At what pressure does ReMoSeS3 (P3m1) have a maximum atomic spin moment of 0.68 μB, within 0.01 μB? r2SCAN runs in VASP are used to find out. Geometries were taken from rev-vdW-DF2 relaxations done before these calculations. Runs are possible only at 0, 2, 4 and 6 GPa.

At 0 GPa, the first result is 0.78 μB. Already at an end of the range, the first run gave a value that is too high. That leaves settings on one side only. Next is 2 GPa, which gives 0.74 μB. Right direction, too short a step. Moving on to 4 GPa gives 0.68 μB. This lies within the tolerance. Done in three runs.